We want to find the share of Zn replaced by Be at which ZnTe (zinc blende) has a density of 5.151 g/cm³, to within 0.030 g/cm³, using PBEsol calculations in the unnamed code. Calculations are available only at the following settings: 0, 25, 50, 75 and 100 %.

A first calculation at 50 % yields 5.501 g/cm³.

Since the result is too high and one point says nothing about the trend, we add a run at 100 %. It gives 5.153 g/cm³. At 100 % we obtain 5.153 g/cm³, which meets the target. The search needed two runs.